Finding the strain along [100] under uniaxial stress that gives SiO2 (rutile) a chosen minimum direct gap

Let us ask at what strain along [100] under uniaxial stress the minimum direct gap of SiO2 (rutile) equals 5.30 eV, allowing a tolerance of 0.02 eV. The answer comes from calculations with PBE+D2, made in Quantum ESPRESSO. The geometry of each crystal comes from an earlier relaxation with PBEsol, which is a different method from the one used here. Only a discrete set of settings can be examined here, namely -3, -1.5, 0, +1.5 and +3 %.

At 0 %, the starting point, the result is 5.41 eV. That lies above the target, but from one point we cannot yet tell the direction. A second run at -1.5 % gives 5.50 eV. A linear estimate from the last two runs places the target near +1.8 %. We take the nearest available setting, +1.5 %, and obtain 5.35 eV. A straight line through the last two runs reaches the target at about +2.5 %. The nearest setting available is +3 %, which gives 5.31 eV. This lies within the tolerance of the target, so the search ends after four runs.